We sought to identify which of 13 crystals that contain copper has a Young's modulus of 116.58 GPa, to within 5.00 GPa, by calculating the Young's modulus of one candidate at a time with PET-OMat-S in UPET.

The table below gives the volume per atom of every candidate as known from previous calculations.

```
candidate,structure,volume per atom (Å³)
Mg2AlCuSe4,I-42m,24.5
Zn7Cu3,C2,13.6
ZnCuS2,P3m1,18.9
NiCuRu2,Cm,12.7
GaCuSi,P-43m,16.1
La2CuRuSb4,P-4m2,25.4
Tl2CuAgSn4P8,C2,25.4
Co3NiCu3Ag,P-6m2,12.1
YZrCu2Ru2,P3m1,16.7
NiCuSbAs,P3m1,17.1
CuAuSn8,C222,25.6
CuPd2Sb,P3m1,17.4
GaCu6Pt,P4/mmm,12.7
```

The selection relied on a trend seen in earlier results for crystals that contain copper, in which a larger volume per atom usually accompanies a lower Young's modulus.

For the first candidate, NiCuSbAs, the calculation gave 78.72 GPa. With the result below the target, the search moved to Zn7Cu3, whose volume per atom is smaller at 13.6 Å³, and obtained 115.99 GPa. As the value lies within the tolerance, this is the crystal sought, found after two runs.